We have 10 crystals that contain zirconium. We look for one with a band gap of 1.8 eV, within 0.1 eV. Each candidate is calculated separately with optB88-vdW, using VASP 6.6.1. The structures used here come from an earlier relaxation with PBEsol. We start from the mean atomic mass, which is known for all candidates:

\begin{tabular}{lr}
\hline
candidate & mean atomic mass (u) \\
\hline
Zr2SnPbO6 (P4/mmm) & 60.44 \\
Zr3HfN4 (P4/mmm) & 63.52 \\
Ce2ZrO6 (P-3m1) & 51.94 \\
Sr2ZrSnO6 (P4/mmm) & 48.12 \\
Zr5HfN6 (Pmmm) & 59.89 \\
Ba2ZrTiO6 (P4/mmm) & 50.97 \\
ZrTiO4 (Pmn2\_1) & 33.85 \\
ZrNb7 (P2/m) & 92.70 \\
BaSrZrTiO6 (F-43m) & 46.00 \\
Zr2HfTiN4 (I4/mmm) & 58.10 \\
\hline
\end{tabular}

To choose, we look at earlier results for crystals that contain zirconium. There, a smaller band gap mostly goes with a higher mean atomic mass. Start with Zr5HfN6. Its band gap is 0.0 eV. The value falls short of the target. Next is BaSrZrTiO6, with a lower mean atomic mass, namely 46.00 u. The calculation gives 2.4 eV. Draw a straight line through the last two points. It meets the target near a mean atomic mass of 49.47 u. The closest remaining candidate is Sr2ZrSnO6 (48.12 u). The result is 2.8 eV. For Sr2ZrSnO6 the value moved the wrong way. The rule of thumb fails here. The mean atomic mass alone does not decide the result. We continue. We are too high. A crystal with a higher mean atomic mass should help. Zr2HfTiN4 has 58.10 u and gives 0.0 eV. A linear estimate from the last two results gives a mean atomic mass of about 51.68 u. Among the crystals left, Ce2ZrO6 is nearest, at 51.94 u. There we get 1.8 eV. This crystal meets the target of 1.8 eV. We stop after five runs.